**Which of the crystals of space group P4_322 meets a target volume per atom**

Here the question is which of 14 crystals of space group P4_322 reaches a volume per atom of 12.20 Å³, within 0.10 Å³. We answer it by calculating one candidate after another with PBE+U in VASP. The table below lists the mean atomic mass of each candidate, which is already known.

| candidate | mean atomic mass (u) |
|---|---|
| LiTaVO4 | 43.3 |
| NaMnSbO4 | 37.7 |
| NaCrSbO4 | 37.2 |
| TaMnTlO4 | 72.0 |
| NbTlFeO4 | 59.6 |
| VCuBiO4 | 55.4 |
| LiNbFeO4 | 31.4 |
| TaFeCuO4 | 52.0 |
| ZnCoSbO4 | 44.3 |
| NaNbFeO4 | 33.7 |
| VAgSbO4 | 49.2 |
| LiVCdO4 | 33.5 |
| LiTaMnO4 | 43.8 |
| LiNbMnO4 | 31.3 |

The search draws on a trend among crystals of space group P4_322: in earlier results, those with a higher mean atomic mass mostly show a larger volume per atom. The first candidate is VCuBiO4, and its volume per atom is 15.30 Å³. To bring the result down, the next candidate is LiNbMnO4, whose mean atomic mass of 31.3 u is lower. It gives 12.14 Å³. This matches the target of 12.20 Å³, and the search stops after two runs.